Among 12 crystals that contain gallium, we seek one with a band gap of 4.550 eV to within 0.200 eV, calculating the band gap with r2SCAN0 in VASP for one candidate at a time. Structural relaxation was carried out beforehand at the PBE level.

The table below lists the previously known mean atomic mass of each candidate.

| candidate | mean atomic mass (u) |
|---|---|
| La2AlGaO6 (R-3) | 47 |
| ScAlGaBiO6 (R3) | 45 |
| ScGa2BN4 (Pm) | 31 |
| GaInAs2 (R3m) | 84 |
| Al2GaSb3 (Cm) | 81 |
| AlGaBiP (Pmm2) | 84 |
| GaIn2N3 (P3m1) | 57 |
| AlGaS3 (Cc) | 39 |
| TiTaGaO6 (P4_2nm) | 44 |
| AlGa3Sb4 (P3m1) | 90 |
| Al2GaSb3 (Imm2) | 81 |
| MgScGaO4 (R3m) | 29 |

Among crystals that contain gallium, previous calculations show that a higher mean atomic mass generally accompanies a smaller band gap. The selection is informed by this correlation.

The initial calculation, for Al2GaSb3 (Cm), returns a band gap of 2.093 eV. With the value too low, a lower mean atomic mass is sought, and GaIn2N3 (57 u) is selected. It returns 1.854 eV. The result for GaIn2N3 moved away from the target, contrary to the rule of thumb, indicating that the mean atomic mass alone does not determine the outcome. The search therefore continues. With the value too low, a lower mean atomic mass is sought, and MgScGaO4 (29 u) is selected. It returns 5.841 eV. A linear estimate based on the two latest results gives a mean atomic mass of about 38 u. The closest remaining crystal, AlGaS3 (39 u), yields 4.211 eV. From a linear estimate through the last two points, the target should lie at a mean atomic mass of approximately 37 u. We therefore calculate ScGa2BN4 (31 u), the nearest remaining candidate, obtaining 4.559 eV. Agreement with 4.550 eV is achieved within the tolerance, identifying this crystal as the one sought.